Search for a target density among crystals that contain silicon

The question is which of 12 crystals that contain silicon has a density within 0.300 g/cm³ of 10.112 g/cm³. r2SCAN calculations in the unnamed plane-wave code are done for one candidate at a time. Known values of mean atomic mass for each candidate are given in the table.

| candidate | structure | mean atomic mass (u) |
|---|---|---|
| MgCu2SiSe4 | I-42m | 61.9 |
| Si3Ge3Sn2C2 | R3m | 56.4 |
| PdPtSi2 | Pmn2_1 | 89.4 |
| Sr3MgSi8 | R32 | 42.7 |
| Si4GeSnN8 | Pm | 29.7 |
| TiPdSi | half-Heusler | 60.8 |
| Ti3Ta3Si2C4 | P3m1 | 65.9 |
| Co3Pd2Si10 | R-3m | 44.7 |
| NiPtSiGe | Pmc2_1 | 88.6 |
| Si3Ge4Sn | P-43m | 61.7 |
| Si5Sn2C5 | Cm | 36.5 |
| ZrTiSi2 | P2_1/m | 48.8 |

The choice was guided by earlier results for crystals that contain silicon, in which a higher mean atomic mass mostly comes with a higher density.

1. For the first candidate, TiPdSi, the result is 6.072 g/cm³.
2. Since the value is too low, the next candidate should have a higher mean atomic mass. PdPtSi2 (89.4 u) is chosen and gives 9.951 g/cm³.

The search ends here, as this crystal fits the target. In total, two runs were made.